Which thickness of a film with (110) faces gives FePd (P4/mmm) a work function of 4.64 eV? The tolerance is 0.01 eV. Runs with PBE in GPAW 26.7.0 settle this. The permitted settings are 3.8, 7.7, 11.5 and 15.3 Å. Runs at other settings are not possible.

Run one is at 15.3 Å. It gives 4.51 eV. The opening run used the extreme setting at one end. Its value lay below the target. The remaining candidates all lie on one side of it. Of these, 7.7 Å comes next. It yields 4.54 eV.

The direction was right, the step too short. A run at 3.8 Å goes further. The result is 4.64 eV. This lies within the tolerance, and the search ends.